The question here is which of 13 crystals that contain oxygen reaches a mean nearest-neighbour distance of 1.8265 Å, within 0.0200 Å. Candidates are calculated one after the other with optB88-vdW, using SIESTA. Below, the candidates are listed with their mean atomic mass, which did not need to be calculated for the search.

```
candidate,structure,mean atomic mass (u)
Sr2NbAlO6,P4/mmm,39.1
Li2O,Pn-3m,10.0
TiNbMo2O8,Immm,38.4
TiZnO3,R-3,32.2
YScO3,C2/m,36.4
ScTi2AgO6,I-42m,34.5
TiO2,P4_2/mnm,26.6
SnO2,CdI2 type,50.2
TiTaNbVO8,Pmm2,41.7
BaSrZr2O6,P4/mmm,50.3
Ba2TaIrO6,P4/mmm,74.4
BaAl2B2O7,R32,27.1
BiIO,P4/nmm,117.3
```

The choice of candidates is guided by earlier results for crystals that contain oxygen. In these, a higher mean atomic mass has mostly come with a larger mean nearest-neighbour distance.

The first candidate is ScTi2AgO6, and its mean nearest-neighbour distance comes out as 2.0460 Å. That is above the target. The next candidate therefore has a lower mean atomic mass: TiO2, at 26.6 u, which gives 1.9609 Å. Drawing a straight line through the last two points gives a mean atomic mass of roughly 14.1 u for the target, and the nearest remaining candidate, Li2O (10.0 u), yields 1.8235 Å. This is the crystal that was looked for, found after three runs.